The question addressed by these rev-vdW-DF2 calculations in Quantum ESPRESSO is at which pressure the density of TiReMo2Te8 (P-6m2) equals 7.69 g/cm³, within a tolerance of 0.03 g/cm³. Only the settings 0, 1, 2, 3 and 4 GPa were available for the runs.

At 4 GPa, the first calculation gives a value of 8.36 g/cm³.

At this point the result is too high. It is known that pressure raises the density. This points the search toward 2 GPa, where the value is 8.06 g/cm³.

A linear estimate from the last two results places the target near −0.5 GPa, so the next run is at 0 GPa, the closest available setting. It yields 7.67 g/cm³.

The value is close enough to the target, and the search ends after three runs.